# Finding the strain along [0001] under uniaxial stress that gives Ge3N4 (P6_3/m) a chosen transverse strain

This search looks for the strain along [0001] under uniaxial stress at which the transverse strain of Ge3N4 (P6_3/m) equals −0.158 %, to within 0.030 %. All runs are done with PBE in VASP. Only -1.6, -0.8, +0.8 and +1.6 % are possible as settings for the runs.

The first run, at −0.8 %, gives 0.164 %.

So far the result is too high. It is known that a crystal that is stretched in one direction usually shrinks across it. This points to +0.8 % as the next setting, which gives −0.149 %.

This is within the tolerance, and the search ends after two runs.